# On the biaxial strain in the plane normal to [001] required for a given volume per atom of TaGe2 (fluorite)

The aim is to find the biaxial strain in the plane normal to [001] at which the volume per atom of TaGe2 (fluorite) equals 21.3 Å³, within a tolerance of 0.1 Å³. The calculations use PBE in the unnamed code. The set of settings at which calculations were possible is limited to -2.69, -2.38, -1.05, 0 and +0.88 %.

The starting point is 0 %, for which the calculation returns 20.6 Å³. As the value is too low and the direction of change is not yet known, a further calculation is performed at −1.05 %. It gives 21.2 Å³. With this result inside the tolerance, the search is complete after two runs.